Find one of 10 crystals of space group Pm-3m whose phonon-limited resistivity at 300 K is 23.97 μΩ cm, within 1.00 μΩ cm. You compute the candidates one after another using PBEsol in the unnamed code.

Previous calculations supply the Drude plasma energy of all candidates, listed below.

| candidate | Drude plasma energy (eV) |
|---|---|
| La3GaO | 4.2 |
| Sc3InO | 3.5 |
| Sr3MgO | 2.9 |
| Y3GaO | 4.1 |
| Sc3AlO | 3.7 |
| Ca3SiN | 2.9 |
| Ca3MgO | 3.6 |
| Sc3GaO | 3.7 |
| Y4O | 3.8 |
| Y3MgO | 3.4 |

Among crystals of space group Pm-3m, those with a higher Drude plasma energy mostly have a lower phonon-limited resistivity at 300 K in earlier results, and this guides our choice.

The search begins with Sc3AlO. The calculation yields a phonon-limited resistivity at 300 K of 26.85 μΩ cm. To bring the value down, you take Y4O, with a higher Drude plasma energy (3.8 eV), and obtain 50.36 μΩ cm. The rule of thumb fails for Y4O, whose result lies further from the target. Other factors besides the Drude plasma energy matter, and the search continues. To bring the value down, you take La3GaO, with a higher Drude plasma energy (4.2 eV), and obtain 24.45 μΩ cm. The value is close enough to 23.97 μΩ cm, so this crystal is the answer.